We have 10 crystals of space group R-3m and want the one whose mean nearest-neighbour distance is 3.0822 Å, give or take 0.0500 Å. Each candidate is calculated separately with PET-OMat-S+D3(BJ) in UPET. Here are the candidates with their mean atomic mass, which is known beforehand.

<table>
<tr><th>candidate</th><th>mean atomic mass (u)</th></tr>
<tr><td>MgCl2</td><td>31.7</td></tr>
<tr><td>La2GeI2</td><td>120.8</td></tr>
<tr><td>B4C3</td><td>11.3</td></tr>
<tr><td>PbBi6Te10</td><td>161.0</td></tr>
<tr><td>Ti3Si3N8</td><td>24.3</td></tr>
<tr><td>Bi2Se2S</td><td>121.6</td></tr>
<tr><td>BaSrMnWO6</td><td>56.0</td></tr>
<tr><td>LiAlO2</td><td>16.5</td></tr>
<tr><td>Bi2TeS2</td><td>121.9</td></tr>
<tr><td>MnPbI4</td><td>128.3</td></tr>
</table>

Among crystals of space group R-3m, a higher mean atomic mass has mostly gone together with a larger mean nearest-neighbour distance in earlier results, and we can use that to pick candidates. The calculation for Bi2TeS2, the first candidate, gives 2.8489 Å. The result is below the target, so I moved to a crystal with a higher mean atomic mass, namely PbBi6Te10 (161.0 u). That gives 3.1117 Å. So this crystal is the one, found after two runs.